Finding the biaxial strain in the (0001) plane that gives NbWSe2S2 (P3m1) a target density

At what biaxial strain in the (0001) plane does the density of NbWSe2S2 (P3m1) come to 6.891 g/cm³, within 0.010 g/cm³? To find out, we ran PBE+D3(BJ) calculations in VASP at several settings. The settings open to us are 0, +0.8, +1.6 and +2.4 %, and no runs are possible in between.

The first run, at 0 %, gives 7.181 g/cm³. Our current value is too high. Physics points the way here: stretching a crystal usually lowers its density. Following that, we moved to +0.8 % and obtained 7.073 g/cm³. Drawing a straight line through the last two results puts the target near +2.15 %, so we run at +2.4 %, the closest setting available, and get 6.885 g/cm³. This lies within the tolerance of the target, so the search ends here, after three runs.